Lattice parameter a of GaSe (R3m) as a function of share of Se replaced by Te

Goal: find the share of Se replaced by Te at which the lattice parameter a of GaSe (R3m) reaches 6.724 Å, within 0.030 Å. Calculations with rVV10 in the unnamed code are used to answer this. Of all possible settings, only 0, 25, 50, 75 and 100 % can be used in a run.

Run 1, at 75 %, comes out at 7.085 Å. The value lies above the target. Since one run cannot tell which direction helps, a second is made at 100 %, with 7.215 Å. The target should fall at about 6 %, going by a straight line through the last two runs. 0 % is the nearest available choice and gives 6.661 Å. Since the results at 0 % and 75 % bracket the target, 50 % is tried next and gives 6.921 Å. Bracketed by 0 % and 50 %. Next is 25 %, which sits between them, with 6.795 Å. Outcome: nothing within tolerance. Results for the neighbouring settings 0 % and 25 % lie on either side of 6.724 Å. 0 % comes closest with 6.661 Å, and a straight line between the two reaches the target at about 12 %.